### How the strain along the line at right angles to a shortest lattice vector under uniaxial stress must be set to reach the wanted band gap in InBiSe3 (single layer)

The band gap of InBiSe3 (single layer) is to be brought to 0.78 eV, within 0.01 eV, by choosing the strain along the line at right angles to a shortest lattice vector under uniaxial stress. Each run is a PBEsol calculation in GPAW. Structural relaxation had been carried out beforehand with PBE. Calculations can only be run at the following settings: 0, +1.2, +2.4 and +3.6 %.

At 0 % the result is 0.60 eV. Since the first run was already at an end of the range and came out too low, all remaining settings lie on one side. +1.2 % is next and gives 0.66 eV. A straight line through the two latest results meets the target near +3.6 %, so the next run is at +3.6 %: 0.78 eV. This falls within the tolerance, which ends the search.